# Finding the strain along [100] under uniaxial stress that gives Cd3BN3 (P4/mmm) the wanted volume per atom

At which strain along [100] under uniaxial stress does the volume per atom of Cd3BN3 (P4/mmm) reach 13.379 Å³, within 0.008 Å³? We answer this with WC calculations in SIESTA. We pick the answer from -1, 0, +1 and +2 %, because those are the only settings we can run.

We start at 0 % and get 13.328 Å³.

With the value too low, we turn to +2 %, because stretching a crystal usually gives it more volume. This run gives 13.431 Å³.

A straight line through the last two points meets the target at roughly +1.0 %. At +1 %, the nearest setting, we get 13.379 Å³.

That is close enough to the target of 13.379 Å³, and the search ends.

Here are all of these runs in one table, in the order we ran them.

| strain (%) | volume per atom (Å³) |
|---|---|
| 0 | 13.328 |
| 2 | 13.431 |
| 1 | 13.379 |